This section describes how I searched 11 crystals that contain arsenic for a transverse speed of sound of 2.001 km/s (within 0.090 km/s), computing the transverse speed of sound for each candidate in turn with PET-OMAD-S in UPET 0.3.1.

From earlier calculations, I have the following values of volume per atom for the candidates.

| candidate | structure | volume per atom (Å³) |
|---|---|---|
| Ga3Sb2As | P3m1 | 26.6 |
| Al5SbAsP3 | R3m | 22.4 |
| ZnInAsTe | R3m | 28.2 |
| Ga5SbAsP3 | R3m | 22.1 |
| LiAs | P4/mmm | 15.7 |
| Al2BSb2As | P3m1 | 23.1 |
| B5SbAsP3 | R3m | 13.1 |
| Al8Bi2Sb3As3 | Fmm2 | 27.3 |
| GaIn3As3N | Pm | 23.2 |
| B3SbAsP | Cm | 14.1 |
| BaLiAs | P6_3/mmc | 26.5 |

In earlier results for crystals that contain arsenic, the ones whose volume per atom is larger mostly have a transverse speed of sound that is lower. This trend, which I apply only within crystals that contain arsenic, guided the choice.

The transverse speed of sound of LiAs, the first candidate, is 2.203 km/s. To bring the result down, I turned to Ga5SbAsP3, which has a larger volume per atom of 22.1 Å³. Its result is 2.759 km/s. Against the rule of thumb, Ga5SbAsP3 moved the result away from the target. The volume per atom evidently does not determine the outcome alone, and the search continued. Since the result exceeds the target, the next candidate has a larger volume per atom. I took BaLiAs (26.5 Å³) and obtained 2.378 km/s. Because this is too high, I picked ZnInAsTe next, with a larger volume per atom (28.2 Å³). The calculation yields 2.041 km/s. The search therefore ends here, with this crystal as the one sought.